Pressure and the mean nearest-neighbour distance of Bi2S2O (P4/nmm)

The target was a mean nearest-neighbour distance of 2.473 Å, within 0.002 Å, for Bi2S2O (P4/nmm), to be reached by choosing the pressure. The calculations were done with r2SCAN+D3(BJ) in VASP. Only 0, 2, 4 and 8 GPa were available as settings for the runs.

The first run, at 0 GPa, gave 2.498 Å.

The last value was too high. The next setting, 4 GPa, was taken from the side indicated by the fact that pressure usually brings the atoms closer together, and the run gave 2.473 Å. The result matched the target of 2.473 Å within the tolerance, and no further runs were made.